Tuning the effective hole mass of W4Se5S3 (Pm) by biaxial strain in the (001) plane

At which biaxial strain in the (001) plane does the effective hole mass of W4Se5S3 (Pm) come to 0.68 mₑ? The tolerance is 0.01 mₑ. Runs are done with r2SCAN+D3(BJ) in VASP. The available settings are -1.6, -0.8, 0, +0.8 and +1.6 %. No others can be run.

First setting 0 %. The value comes out as 0.75 mₑ. This is too high. One run does not show which way to go, so a second run is made at -0.8 %. It gives 0.79 mₑ.

Drawing a straight line through the two latest runs points to about +1.40 %. So the next run is at +1.6 %, which gives 0.68 mₑ. The target was 0.68 mₑ. This result is within the tolerance. No further runs are needed.